# Screening sheets that contain vanadium by net spin moment per atom

The question was which of 10 sheets that contain vanadium has a net spin moment per atom of 0.67 μB, within 0.02 μB. The net spin moment per atom had to be calculated with LDA in CP2K for one candidate at a time. Before these calculations, the structures were relaxed with PBE+D3(BJ).

From earlier calculations, the density of states near the Fermi level of every candidate is already known. The values are as follows.

```
candidate	form	DOS within 0.2 eV of the Fermi level (states/eV per atom)
VSn2S6	single layer	0.43
ZrVTe2Se2	single layer	0.60
VSeS	single layer	0.58
VBrO	2 layers	0.83
VSnSe2S2	single layer	0.46
VSn2Se3S3	2 layers	0.35
VSnSe4	single layer	0.50
VSnSeS3	single layer	0.47
V2CO2	single layer	0.79
VClO	2 layers	0.84
```

The search was guided by a trend seen in earlier results for sheets that contain vanadium, namely that a higher density of states near the Fermi level mostly comes with a larger net spin moment per atom. The first candidate was VSeS, for which the net spin moment per atom came out as 0.25 μB. The result being too low, the next candidate was VBrO, which has a higher density of states near the Fermi level (0.83 states/eV per atom). It gave 0.67 μB. That result identifies the crystal I was looking for, and no further candidates were examined.